LAK calculations in VASP, one candidate at a time, are used to find which of 8 crystals with the cubic perovskite structure that contain chlorine has a minimum direct gap of 2.8 eV to within 0.1 eV. Known volumes per atom of the candidates, from earlier calculations:

\begin{tabular}{lr}
\hline
candidate & volume per atom (Å³) \\
\hline
LiCdCl3 & 28.3 \\
KHgCl3 & 30.3 \\
CsPbCl3 & 36.9 \\
NaCdCl3 & 28.5 \\
KCdCl3 & 28.6 \\
KCaCl3 & 30.6 \\
CsCdCl3 & 29.7 \\
KPbCl3 & 36.9 \\
\hline
\end{tabular}

In earlier results for crystals with the cubic perovskite structure that contain chlorine, volume per atom and minimum direct gap mostly move in opposite directions: a larger volume per atom goes with a smaller minimum direct gap. The next candidate is chosen on that basis.

Starting with CsCdCl3: 3.3 eV. Too high. KCaCl3, whose volume per atom is 30.6 Å³, is larger in volume per atom and gives 5.7 eV. The result for KCaCl3 moved away from the target, against the rule of thumb. Volume per atom is not all that counts. The search continues. To bring the value down, CsPbCl3 is chosen for its larger volume per atom (36.9 Å³). Result: 2.8 eV. This crystal matches the target within the tolerance, which ends the search after three runs.